At which biaxial strain in the (001) plane does the volume per atom of Si3N4 (Fd-3m) reach 8.573 Å³, within 0.030 Å³? This is answered here by calculations with PBEsol in VASP. For reference, the available settings are -2.4, -1.2, 0, +1.2 and +2.4 %, and no others.

We begin at 0 %, which gives 8.301 Å³. The current value is too low. From physics, stretching a crystal usually gives it more volume, so the search steps to +1.2 %. This gives 8.428 Å³.

A linear estimate from the last two runs puts the target near +2.6 %. The closest setting that can be used is +2.4 %, and it gives 8.555 Å³. The value is now close enough to 8.573 Å³, and the search ends after three runs.